At what biaxial strain in the (001) plane does CsF (rock salt) reach an effective hole mass of 1.54 mₑ, within 0.01 mₑ? I worked it out with PBEsol calculations in SIESTA. I can only run the calculations at -3, -2, -1 and 0 %, so the answer has to come from one of those settings.

First I tried 0 %. That gives 1.74 mₑ. With the first run placed at one end of the range of settings and its result too high, all remaining candidates lie on a single side. Among them, -1 % comes next, and it gives 1.69 mₑ.

Right direction, not far enough. Going on to -2 % gives 1.61 mₑ. A straight line through the last two runs reaches the target at about -2.9 %. The nearest setting I can use is -3 %, which gives 1.54 mₑ. That meets the target within the tolerance, after four runs.